## Matching a target band gap within crystals of four elements

Which of 9 crystals of four elements has a band gap of 2.0 eV, within 0.1 eV? The band gap is calculated with revPBE+D3(BJ) in Quantum ESPRESSO, one candidate at a time. The structures were not relaxed with the method used here but were obtained earlier with PBE.

The mean atomic mass of each candidate is known beforehand. The values are:

```
candidate           mean atomic mass (u)
GaBSbAs (R3m)                      69.30
La2SbBrF2 (P4mm)                   86.25
CaGa2Si2O8 (P-3c1)                 27.98
Al3Ga3Sb4As2 (Pm)                  77.25
In2Au3SnBi3 (P3m1)                174.02
CaIn2Si2O8 (P-3c1)                 34.91
AlGaSbAs (R3m)                     73.35
AlGa6As5P2 (Cm)                    62.99
KNaZn2F6 (Fm-3m)                   30.68
```

For crystals of four elements, earlier results suggest that a higher mean atomic mass usually comes with a smaller band gap, so the choice follows that trend.

The first candidate is AlGaSbAs. Its band gap comes out as 0.0 eV. The value is too low. Moving to a lower mean atomic mass, we calculate CaGa2Si2O8, whose mean atomic mass is 27.98 u, and obtain 4.0 eV. Linear estimate from the last two results: the target should lie at a mean atomic mass near 50.66 u. The closest remaining candidate is AlGa6As5P2, with 62.99 u. Its result is 0.8 eV. A linear estimate places the target near a mean atomic mass of 49.86 u. The next candidate is CaIn2Si2O8 (34.91 u), the closest of those remaining, with a result of 2.9 eV. Taken together, the results so far and the rule that guided the search place the wanted crystal at a mean atomic mass between 34.91 u and 62.99 u. None of the untried candidates falls in that range, so the search ends without a match. The closest result was that of CaIn2Si2O8, at 2.9 eV.